# Identification of a crystal with a prescribed band gap among sheets that contain selenium

The task is to identify which of 8 sheets that contain selenium has a band gap of 0.74 eV within 0.01 eV. Candidates are calculated one after another with optB88-vdW, using VASP.

The following table lists the mean nearest-neighbour distance of the candidates as determined in earlier calculations.

<table>
<tr><th>candidate</th><th>form</th><th>mean nearest-neighbour distance (Å)</th></tr>
<tr><td>TaBiSe4</td><td>single layer</td><td>2.644</td></tr>
<tr><td>HfSeS</td><td>3 layers</td><td>2.596</td></tr>
<tr><td>SnSe2</td><td>2 layers</td><td>2.753</td></tr>
<tr><td>SiSeS</td><td>2 layers</td><td>2.398</td></tr>
<tr><td>Sc2Te2Se</td><td>single layer</td><td>2.795</td></tr>
<tr><td>Sb2Te2Se</td><td>single layer</td><td>2.984</td></tr>
<tr><td>WTeSe</td><td>turned 180°, Te over W</td><td>2.629</td></tr>
<tr><td>Bi2Te2Se</td><td>single layer</td><td>3.046</td></tr>
</table>

In earlier results for sheets that contain selenium, the mean nearest-neighbour distance and the band gap mostly increase together. This relation, limited to sheets that contain selenium, served as a guide in the search. The first candidate is Bi2Te2Se, for which a band gap of 1.04 eV is obtained. As the value exceeds the target, a candidate with a smaller mean nearest-neighbour distance is chosen, namely Sc2Te2Se (2.795 Å), which yields 0.74 eV. This is within the tolerance of the target, 0.74 eV, and this crystal is therefore identified as the one sought. The search ended after two runs.